The task is to find the pressure that gives Si3Ge4Sn2C (P3m1) a density of 4.883 g/cm³. The result may differ from the target by 0.030 g/cm³. Each run uses PBE in CP2K 2026.2. The available settings are limited to 0, 2, 4 and 8 GPa.

The search starts at 0 GPa. The result is 4.595 g/cm³. The last value was too low. It is known that pressure raises the density. We therefore try 4 GPa. With this setting the result is 4.865 g/cm³. This is within the tolerance of the target. The search stops here.